The task is to find, among 12 crystals with the cubic perovskite structure, a crystal whose formation energy is -0.799 eV/atom to within 0.100 eV/atom. I run r2SCAN calculations in VASP for one candidate after another. Earlier calculations give the volume per atom of each candidate, listed in the table below.

| candidate | volume per atom (Å³) |
|---|---|
| CsMgF3 | 14.7 |
| CsCaBr3 | 37.3 |
| CsCaH3 | 19.6 |
| NaNiF3 | 12.1 |
| MgAgF3 | 11.9 |
| CaTaO3 | 12.8 |
| CsSrH3 | 23.0 |
| BaSiO3 | 10.9 |
| PbZrO3 | 14.3 |
| SrRuO3 | 12.3 |
| SrGeSe3 | 25.9 |
| BaPbO3 | 16.1 |

Earlier results for crystals with the cubic perovskite structure show that those with a larger volume per atom mostly have a higher formation energy. I use this to guide my choice. First I calculate MgAgF3, which gives -2.791 eV/atom. The value falls short of the target, so I move to SrGeSe3, whose volume per atom of 25.9 Å³ is larger. The calculation gives -0.777 eV/atom. That matches the target of -0.799 eV/atom, and I stop after two runs.